**Tuning the density of CsSrBr3 (P1) by pressure**

We search for the pressure that brings the density of CsSrBr3 (P1) to 4.1 g/cm³ ± 0.1 g/cm³, using PBE in GPAW 26.7.0. Calculations are available only at 0, 1, 2 and 4 GPa.

The first run, at 0 GPa, gives 3.5 g/cm³. The current value is too low. It is known that pressure raises the density. Accordingly, 1 GPa comes next and yields 3.7 g/cm³. The last step went the right way but not far enough. Going further, to 4 GPa, gives 4.1 g/cm³. That matches the target of 4.1 g/cm³ within the tolerance, and the search stops here.